The aim of this part is to find the pressure at which the volume per atom of Co4Ni5Cu3 (Pmm2) reaches 10.9 Å³, to within 0.1 Å³, using SevenNet-0 calculations in SevenNet. Only the settings 0, 5, 10, 15 and 20 GPa were available for the runs.

The search begins at 0 GPa, where the result is 11.2 Å³. Physics gives a clear hint here: pressure lowers the volume per atom. With the value too high, the next setting to try was 10 GPa, and it produced 10.6 Å³. According to a straight line through the last two points, the target lies at about 5.0 GPa. The nearest setting that can be used is 5 GPa, which gives 10.9 Å³. This meets the target: at 5 GPa the result is 10.9 Å³, after three runs in total.